### Solving for the biaxial strain in the (010) plane at which AlGa4InN6 (Cm) reaches a target band gap

The question is at which biaxial strain in the (010) plane the band gap of AlGa4InN6 (Cm) reaches 2.77 eV. A tolerance of 0.03 eV is allowed. Calculations with HSE06@PBE in GPAW answer it. The geometry of each crystal was first relaxed with PBEsol. The search is limited to the settings -2, -1, 0, +1 and +2 %.

The first run is at +2 %. It gives 2.43 eV. An extreme setting was tried first. The value there is too low. Only one direction is left open. Setting 0 % is run next. It yields 2.79 eV. This is within tolerance. The answer is 0 %, where the value is 2.79 eV. The search used two runs.